**Target electronic permittivity within a set of crystals of three elements**

Among 12 crystals of three elements, one is sought whose electronic permittivity equals 4.295 to within 0.100. Calculations with AK13 in VASP are made for a single candidate at a time. Structural relaxation was carried out separately, with r2SCAN, before the present calculations were run. The band gap of each candidate is known from earlier calculations and is listed below.

| candidate | structure | band gap (eV) |
|---|---|---|
| ScNbO4 | P2/c | 3.76 |
| ZrIrSb | half-Heusler | 1.50 |
| CsBe4P3 | P4/mmm | 1.35 |
| Mg3BN3 | P4/mmm | 1.77 |
| Ba2Cu2O3 | C2/m | 2.80 |
| Ba2Ag2O3 | C2/m | 2.81 |
| Ca2ZnO3 | P-3m1 | 4.34 |
| ScPO4 | Cmmm | 2.20 |
| ScAsO4 | Cmmm | 1.86 |
| CdSnO3 | R-3 | 2.38 |
| HfCdO3 | R-3 | 4.35 |
| Ca2MgO3 | P-3m1 | 5.28 |

Previous results show a tendency, within crystals of three elements, for a larger band gap to go with a lower electronic permittivity. This informs the order in which candidates are examined.

The first candidate is ScPO4, whose electronic permittivity comes out at 4.059. The value falls short of the target, so the next candidate should have a smaller band gap. ScAsO4, at 1.86 eV, gives 4.282. This crystal is therefore the one being looked for.